This search runs through 14 crystals that contain indium one by one. It stops at a band gap of 2.2 eV, within 0.1 eV. All calculations use mBJ in VASP. All crystal structures come from an earlier relaxation with r2SCAN.

For every candidate, the mean atomic mass is already known:

| candidate | structure | mean atomic mass (u) |
|---|---|---|
| InI | Cmcm | 120.86 |
| Sc2GaInN4 | Pmm2 | 41.31 |
| Sc3AlIn2N6 | C2/m | 39.63 |
| YScIn2N4 | Cm | 52.44 |
| AlIn2BSb4 | Cm | 94.31 |
| ZnAl2In2CdO8 | Imm2 | 42.10 |
| AlInCd2O5 | P6_3/mmc | 49.62 |
| InAgTeS | I2_12_12_1 | 95.59 |
| Al8In2Sb5P5 | Cm | 60.46 |
| InSb | wurtzite | 118.29 |
| Y6Sc4GaInN12 | C2/m | 44.41 |
| GaInCu2O4 | C2/m | 46.95 |
| AlInCdTe2S2 | C2 | 81.93 |
| Sc2GaInS6 | P-6m2 | 46.68 |

The choice is guided by earlier results for crystals that contain indium. There, a higher mean atomic mass usually means a smaller band gap.

The search starts with GaInCu2O4. The result is 0.9 eV. The result falls short of the target. So the search moves to a lower mean atomic mass, picking Sc3AlIn2N6 (39.63 u). The result is 2.2 eV. This crystal meets the target of 2.2 eV. The search stops.